The task is to find which of 10 crystals of space group R3c has a band gap of 2.9 eV, within 0.1 eV. For this, the band gap of one candidate after another is calculated with AM05, using VASP. A different method, r2SCAN, had been used to relax the crystal structures before these calculations were made. The following table lists the mean atomic mass of each candidate, which is already known.

```
candidate,mean atomic mass (u)
ScBiO3,60.39
Ag3PS3,64.39
ScInO3,41.55
AlBiO3,56.79
Ag3AsO3,63.79
ScAlO3,23.99
Au3PS3,102.58
LiNbO3,29.57
Cu3PS3,45.40
YScO3,36.37
```

In earlier results for crystals of space group R3c, crystals with a higher mean atomic mass mostly showed a smaller band gap. Candidates are therefore picked with this trend in mind.

First, Ag3AsO3 is calculated, and a value of 1.8 eV is found. This result is too low, so a crystal with a lower mean atomic mass is chosen next: Cu3PS3, whose mean atomic mass is 45.40 u. It gives 1.2 eV. With Cu3PS3, the search has moved away from the target, contrary to the rule of thumb. Mean atomic mass is thus only a rough guide, and further candidates are tried. A lower mean atomic mass should bring the value up, so ScAlO3 is chosen, with 23.99 u. Its result is 4.7 eV. The next candidate is chosen with a straight line through the last two results, which meets the target at a mean atomic mass of about 35.00 u. This is closest to YScO3 (36.37 u), which gives 4.5 eV. The value is too high. The next candidate is therefore ScInO3, whose mean atomic mass of 41.55 u is higher, and 2.9 eV is found for it. With this crystal the target is reached, so no further candidates need to be calculated.